# Which of the films that contain lutetium came closest to the wanted surface energy

Which of 12 films that contain lutetium had a surface energy of 2.79 J/m², within 0.08 J/m²? To find out, we calculated the surface energy of one candidate at a time, using r2SCAN in the unnamed code.

The following table shows the mean nearest-neighbour distance for each candidate, taken from earlier calculations.

```
candidate          crystal structure    film  mean nearest-neighbour distance (Å)
Lu2AlGaB8(010)                  Amm2   4.6 Å                                 1.95
LuTaO4(010)                       Pc  15.1 Å                                 1.97
LuVO4(110)                  I4_1/amd   7.5 Å                                 1.79
Lu4S5O(100)                       C2   9.8 Å                                 2.38
Lu2Se3(010)                     Immm   5.5 Å                                 2.70
NaLuSeS(110)                  I4_1md  11.9 Å                                 2.66
ThLuAl6(11-20)                 P-6m2   6.3 Å                                 2.80
LuNi2B2C(100)                 I4/mmm   6.9 Å                                 1.81
LuGaO3(001)                     C2/m  17.9 Å                                 1.90
Lu2Si3N4O3(100)              P-42_1m  11.4 Å                                 1.74
Ba3Lu2O6(101)                 I4/mmm  12.6 Å                                 2.25
Lu4Zn2CuIr(10-10)               R-3m   5.5 Å                                 2.77
```

We used a trend seen in earlier results for films that contain lutetium: those with a larger mean nearest-neighbour distance mostly had a lower surface energy. This guided which candidate we picked.

The search started with Lu2Se3(010). The calculation gave 0.41 J/m². We were below the target. Following the rule of thumb, we tried LuVO4(110), whose mean nearest-neighbour distance of 1.79 Å is smaller. The result was 0.97 J/m². Since the value was too low, the next candidate needed a smaller mean nearest-neighbour distance. We took Lu2Si3N4O3(100) (1.74 Å), which gave 2.75 J/m². That was close enough, and we had found the crystal we were after.